We want the pressure at which MoSi2 (I4/mmm) has an elastic constant C44 of 216 GPa, give or take 1 GPa, and find it with PBEsol in VASP. Only the settings 0, 1.5, 3, 4.5 and 6 GPa are available for runs.

Starting at 0 GPa, the result is 205 GPa. With the first run at the end of the available range and its result too low, the search can only move one way. Next is 3 GPa, which gives 213 GPa. The linear estimate based on the last two results is about 4.1 GPa, so the next run is at 4.5 GPa, the nearest available setting. It gives 216 GPa. This meets the target of 216 GPa within the tolerance, so no further runs are needed.